Which of 9 crystals of four elements has a formation energy of −1.18 eV/atom, within 0.10 eV/atom? The formation energy is calculated with AM05 in SIESTA, one candidate at a time. The volume per atom of every candidate has been calculated before. These values appear in the table.

<table>
<tr><th>candidate</th><th>structure</th><th>volume per atom (Å³)</th></tr>
<tr><td>Al2InAgTe4</td><td>I-4</td><td>30.7</td></tr>
<tr><td>V2W3C2N3</td><td>Pm</td><td>9.5</td></tr>
<tr><td>BaSr2Hf3O9</td><td>P4/mmm</td><td>14.0</td></tr>
<tr><td>Hf2NbWGe8</td><td>Pmmm</td><td>16.4</td></tr>
<tr><td>KLaZr2O6</td><td>I-42m</td><td>13.7</td></tr>
<tr><td>CoNi3Si2Ge2</td><td>Pm</td><td>12.4</td></tr>
<tr><td>Al5Ga3Sb4As4</td><td>Pm</td><td>26.4</td></tr>
<tr><td>Sc2AlGa3N6</td><td>Cm</td><td>12.3</td></tr>
<tr><td>CdSnSbCl</td><td>Amm2</td><td>25.6</td></tr>
</table>

Among crystals of four elements, those with a larger volume per atom mostly have a higher formation energy. We use this trend to choose the next candidate.

We start with Al2InAgTe4, which gives −0.18 eV/atom. Too high. Next comes Al5Ga3Sb4As4, whose volume per atom is smaller at 26.4 Å³. Its result is −0.21 eV/atom. The result is above the target, so we pick a crystal with a smaller volume per atom. This is Hf2NbWGe8, with 16.4 Å³. It yields −0.28 eV/atom. This is too high. The next candidate should have a smaller volume per atom. Sc2AlGa3N6, at 12.3 Å³, gives −1.12 eV/atom. The result matches the target within the tolerance. The search ends with this crystal after four runs.